At which biaxial strain in the (001) plane does the density of B2SbAs (P-4m2) come to 5.72 g/cm³, within 0.02 g/cm³? I answered this with LDA calculations in VASP 6.6.1. Runs can be done at -2, -1, 0, +1 and +2 % and at no other setting.

My first run was at 0 %. It gave 5.87 g/cm³. At this point the result was too high. It is known that stretching a crystal usually lowers its density, and that told me which side to search on. The next setting was +2 %, with a result of 5.71 g/cm³. Since this lies within the tolerance, no further runs were needed. The search took two runs in total. By interpolating between the runs, I place the exact target of 5.72 g/cm³ at about +1.88 %.